## Finding the biaxial strain in the (0001) plane that gives MgZnGe2O6 (R3) a wanted in-plane stress

Using PBEsol in VASP 6.6.1, the in-plane stress of MgZnGe2O6 (R3) is calculated at several values of the biaxial strain in the (0001) plane until it comes to -5.16 GPa, within 0.90 GPa. Possible runs are restricted to the settings -2, -1, +1 and +2 %.

The first run, at +2 %, gives 8.23 GPa.
So far the result is too high. From physics we know that more stretching needs more tensile stress. Following that, the next run is at -1 %, which gives -4.70 GPa.
The result falls within the tolerance. No further runs are needed.